Which of 13 crystals of space group P-6m2 that contain palladium has a density of states near the Fermi level of 0.33 states/eV per atom, within 0.03 states/eV per atom? We calculate the density of states near the Fermi level one candidate at a time with PBE in VASP. Earlier calculations provide the volume per atom for every candidate, as summarised below.

```
candidate   volume per atom (Å³)
Co2PdIrGe2                  13.7
InPd4Ge                     16.2
Cu2PdSn                     17.4
In2NiCu2Pd                  15.8
AgAu4Pd                     17.8
Mn6PdIr                     11.8
Co2NiPd                     12.2
AgAu2Pd                     17.2
Ni3Pd                       12.2
Pd2BiSb                     22.2
Zn2AgAuPd2                  15.9
CoPdRu2Si2                  13.0
Co3Pd                       12.2
```

Among crystals of space group P-6m2 that contain palladium, a larger volume per atom has mostly gone with a lower density of states near the Fermi level in earlier results, which helped direct the search.

The search starts with Mn6PdIr, for which the density of states near the Fermi level is 0.77 states/eV per atom. The result is above the target, so Co2PdIrGe2, with a larger volume per atom of 13.7 Å³, is calculated next and gives 0.85 states/eV per atom. The result for Co2PdIrGe2 moved away from the target, against the rule of thumb, so the volume per atom is not all that counts. The search continues. Since the result lies above the target, we turn to a crystal with a larger volume per atom, namely Cu2PdSn (17.4 Å³), which yields 0.47 states/eV per atom. A straight line through the last two results puts the target at a volume per atom of about 18.8 Å³. Of the remaining candidates, AgAu4Pd comes closest (17.8 Å³), and it gives 0.34 states/eV per atom. This crystal therefore meets the target of 0.33 states/eV per atom, which completes the search after four runs.